Finding the strain along [100] under uniaxial stress that gives BaSrZr2O6 (Pmm2) a chosen band gap

We look for the strain along [100] under uniaxial stress that gives BaSrZr2O6 (Pmm2) a band gap of 3.34 eV, within 0.01 eV, using PW91 calculations in GPAW. These calculations start from structures that had already been relaxed with PBEsol. The available runs cover -3, -2, -1 and 0 % and nothing in between.

Starting from 0 %, the calculation gives 3.30 eV.
The search began at one boundary of the settings, where the value proved too low. Moving to the only side left, it tries −2 % and finds 3.38 eV.
A linear estimate based on the last two runs lands at about −1.0 %, so the next run uses −1 %, the nearest available setting. It gives 3.34 eV.
The value meets the target of 3.34 eV within the tolerance. The search is complete after three runs.